Tuning the pressure to reach a chosen lattice parameter c for W3MoS8 (Imm2)

For W3MoS8 (Imm2), the question was which pressure would bring the lattice parameter c to 5.460 Å, within 0.005 Å. Runs with r2SCAN+D3(BJ) in VASP were made to settle it. Runs could be carried out only at 0, 2, 4 and 8 GPa, so the search was restricted to these settings.

The search started with a run at 0 GPa, which gave 5.490 Å. At this stage the value was too high. It is known that pressure usually shortens the lattice parameters. The search therefore continued with 4 GPa, and the result was 5.437 Å. According to a straight line through the two latest points, the target lay near 2.3 GPa. A run at 2 GPa, as close to this as possible, gave 5.462 Å. This fell within the tolerance, so the search was complete after three runs.